## Finding a crystal with the wanted band gap among crystals that contain selenium

Which of these 11 crystals that contain selenium reaches a band gap of 1.95 eV, within 0.08 eV? We find out by running WC in GPAW on one candidate after another. The crystal structures had been relaxed beforehand, using r2SCAN. Each candidate's mean atomic mass is known in advance, and the table lists it.

```
candidate    structure  mean atomic mass (u)
BiSeI             Pnma                138.28
Ca4Te3Se         P-4m2                 77.76
Zn3Se2S          I-4m2                 64.36
Cd2Hg2Te3Se       P3m1                135.97
MgPbSe2           R-3m                 97.36
Bi4Se4I3Cl          Pm                130.66
Zn2CdSeS2         P3m1                 64.38
Hg6Te4SeS         C222                152.08
Ta3VSe10          Amm2                 98.82
CuSeCN          P6_3mc                 42.13
Hg3Te2Se          Imm2                155.99
```

Earlier results for crystals that contain selenium show that those with a higher mean atomic mass mostly have a smaller band gap. We use this to guide the choice. We begin with Bi4Se4I3Cl, which gives 1.41 eV. Too low, so we move to a lower mean atomic mass and try Ta3VSe10 (98.82 u), which gives 0.24 eV. For Ta3VSe10, the value went the wrong way despite the rule of thumb. Clearly the mean atomic mass does not decide everything, and the search continues. Since the result is below the target, we pick CuSeCN, with a lower mean atomic mass of 42.13 u. Result: 1.99 eV. This crystal meets the target, and we stop after three runs.